For CsPbBrCl2 (P4/mmm), the density depends on the share of Cl replaced by I. The search seeks a density of 4.193 g/cm³, within 0.020 g/cm³. The calculations use CP2K with PBE+D3. Calculations are available only at 0, 25, 50, 75 and 100 %.

The first run, at 75 %, gives 4.568 g/cm³. The value is above the target. The direction is not yet known, so a second run follows at 25 %. The result is 4.339 g/cm³. The last step went the right way but not far enough. The next run is at 0 %, further on. It gives 4.192 g/cm³. This is close enough to the target. The search took three runs in all.